We look for the biaxial strain in the (10-10) plane at which SiO2 (P6_222) has a band gap of 5.559 eV, within 0.002 eV, and run PBE calculations in VASP 6.6.1 to find it. We take the structures from an earlier relaxation with PBEsol. The workflow accepts only -2.4, -1.2, 0, +1.2 and +2.4 % as settings, so the answer has to come from this list.

Starting at +1.2 %, we obtain 5.426 eV. This is too low, and one run does not show which way to go, so we try 0 % next. It gives 5.518 eV. We keep going the same way and try −1.2 %, which gives 5.558 eV. This lies within the tolerance, so the search stops here after three runs.